Finding the pressure that gives BaSrHfTiO6 (F-43m) its target density

At which pressure does the density of BaSrHfTiO6 (F-43m) come to 6.882 g/cm³, within 0.030 g/cm³? We answer this with PBEsol runs in GPAW. The setup allows runs at 0, 5, 10, 15 and 20 GPa and at no other settings.

Starting point 15 GPa. Result: 7.407 g/cm³. We know that pressure raises the density. With the value too high, the next setting is 5 GPa, and it returns 7.079 g/cm³. Drawing a straight line through the last two points puts the target near -1.0 GPa. At 0 GPa, the nearest option, we obtain 6.894 g/cm³. The value is close enough to 6.882 g/cm³, so the search closes after three runs.